**Screening crystals of space group Cm for a target volume per atom**

Out of 10 crystals of space group Cm, we want the one with a volume per atom of 27.4 Å³, within 0.6 Å³. Calculations use TPSS in VASP and treat one candidate at a time.

The table lists the mean atomic mass of the candidates, which is known in advance.

```
candidate     mean atomic mass (u)
Al6Co2RhRu3                   57.2
ScIn3O6                       48.5
ScAl3O6                       22.2
AlGaIn4As3P3                  72.8
Mg3CdSe4                      62.7
Ta2Nb4AsP5                    80.3
ScGa3O6                       35.0
Y2GaN3                        48.3
Zn3CdHg2O6                    67.1
AlIn5As4P2                    80.2
```

Earlier results for crystals of space group Cm show that those with a higher mean atomic mass mostly have a larger volume per atom. We use this to decide which candidate to try next. Starting with Y2GaN3, we find a volume per atom of 15.4 Å³. With the value too low, the next choice is AlIn5As4P2, which has a higher mean atomic mass of 80.2 u and gives 27.1 Å³. The search ends here, since this is the crystal we wanted.